In search of the right biaxial strain in the (001) plane: the maximum zone-centre phonon frequency without LO shift of GaInSbP (Pmm2)

At which biaxial strain in the (001) plane does the maximum zone-centre phonon frequency without LO shift of GaInSbP (Pmm2) reach 279 cm⁻¹, within 1 cm⁻¹? Calculations with PBE in VASP 6.6.1 are used to answer this question. Calculations are available only at the following settings: -2, -1, 0, +1 and +2 %.

At 0 %, the starting point, the calculation returns 288 cm⁻¹. This is too high, and a single run does not show which way to go, so a second run is made at −2 %. It gives 298 cm⁻¹. On a linear estimate from the last two runs, the target lies near +1.8 %. The nearest setting on offer is +2 %, with a result of 278 cm⁻¹. The value is acceptably close to 279 cm⁻¹, and no further runs are required.

The table below lists every run described above, in the order in which the runs were carried out.

```json
[
  {"strain (%)": 0, "max. phonon at Γ, no LO shift (cm⁻¹)": 288},
  {"strain (%)": -2, "max. phonon at Γ, no LO shift (cm⁻¹)": 298},
  {"strain (%)": 2, "max. phonon at Γ, no LO shift (cm⁻¹)": 278}
]
```